Which of 10 crystals with the hcp structure has a maximum zone-centre phonon frequency without LO shift of 311 cm⁻¹, within 5 cm⁻¹? To find out, we calculate the maximum zone-centre phonon frequency without LO shift of one candidate after another with MEAM in LAMMPS 22 Jul 2025.

For each candidate, the mean nearest-neighbour distance is already known from previous calculations. The values are:

| candidate | mean nearest-neighbour distance (Å) |
|---|---|
| Cu | 2.552 |
| Ir | 2.711 |
| Ni | 2.484 |
| Al | 2.832 |
| Mg | 3.191 |
| Y | 3.568 |
| Pd | 2.741 |
| Co | 2.498 |
| Li | 3.108 |
| Rh | 2.682 |

Earlier results for crystals with the hcp structure show that those with a larger mean nearest-neighbour distance mostly have a lower maximum zone-centre phonon frequency without LO shift. This guides the choice of the next candidate.

For Li, the first crystal calculated, the result is 252 cm⁻¹. This is too low, so a crystal with a smaller mean nearest-neighbour distance is next: Pd, whose mean nearest-neighbour distance is 2.741 Å. It gives 191 cm⁻¹. Contrary to the rule of thumb, Pd lies further from the target than before. So the mean nearest-neighbour distance does not decide alone, and we go on. Since the value is too low, the next candidate is Ni, with a smaller mean nearest-neighbour distance of 2.484 Å. Its result is 309 cm⁻¹. This crystal is the one sought, and the search ends with three runs in total.